## Density of Hf4CN2 (Cmme) as a function of pressure

This entry determines the pressure at which the density of Hf4CN2 (Cmme) reaches 13.618 g/cm³, within 0.030 g/cm³, using PBEsol calculations in VASP. Runs exist for 0, 2.5, 5 and 10 GPa only.

The search begins at 0 GPa, with a result of 13.493 g/cm³. The value so far is too low. Since pressure raises the density, the next setting is 5 GPa, on the side this points to. It gives 13.773 g/cm³.

On a straight line through the previous two results the target falls at about 2.2 GPa. Running at 2.5 GPa, the nearest setting, gives 13.635 g/cm³. The search is complete after three runs, since the result lies within the tolerance.